The question is at what biaxial strain in the (100) plane the volume per atom of BaCa2Ti3O9 (Cmmm) equals 11.886 Å³, give or take 0.010 Å³. Each run is a PBEsol calculation in GPAW 26.7.0. Only a fixed set of settings can be run here: 0, +0.5, +1 and +1.5 %.

At 0 %, the result is 11.806 Å³. The value so far is too low. Since stretching a crystal usually gives it more volume, the next setting to try is +1 %. It gives 11.963 Å³.

A linear estimate from the last two points puts the target near +0.51 %. We run the closest available setting, +0.5 %, and get 11.884 Å³. Close enough to the target of 11.886 Å³. The search ends after three runs.

Here are the runs from this text, listed in order.

| strain (%) | volume per atom (Å³) |
|---|---|
| 0 | 11.806 |
| 1 | 11.963 |
| 0.5 | 11.884 |